Aim: among 12 crystals of the Cu3Au type, find one with a Young's modulus of 226 GPa, within 10 GPa. Candidates are calculated one by one with optB88-vdW in VASP. The volume per atom of every candidate is already known from earlier calculations. The values are these.

| candidate | volume per atom (Å³) |
|---|---|
| Co3W | 11.556 |
| NbIr3 | 15.255 |
| YAl3 | 19.420 |
| MgAg3 | 17.702 |
| TiNi3 | 11.666 |
| YGa3 | 19.560 |
| FeCo3 | 10.972 |
| Al3Co | 13.601 |
| FeIr3 | 14.082 |
| YIn3 | 25.005 |
| AgAu3 | 17.832 |
| TiCu3 | 13.474 |

Among crystals of the Cu3Au type, a larger volume per atom has mostly gone with a lower Young's modulus in earlier results. The search uses this as a guide, within crystals of the Cu3Au type.

The first candidate is MgAg3, with a Young's modulus of 78 GPa. That is too low, so next comes a crystal with a smaller volume per atom: Al3Co, at 13.601 Å³. It gives 153 GPa. Since the value is too low, Co3W is chosen for its smaller volume per atom of 11.556 Å³. Its result is 383 GPa. Joining the last two points with a straight line gives a volume per atom near 12.952 Å³. TiCu3, with 13.474 Å³, is nearest among the rest and gives 69 GPa. A straight line through the last two results puts the target at a volume per atom of about 12.515 Å³. Of those left, TiNi3 comes nearest (11.666 Å³) and gives 233 GPa. This is the crystal that was looked for, so the search ends here.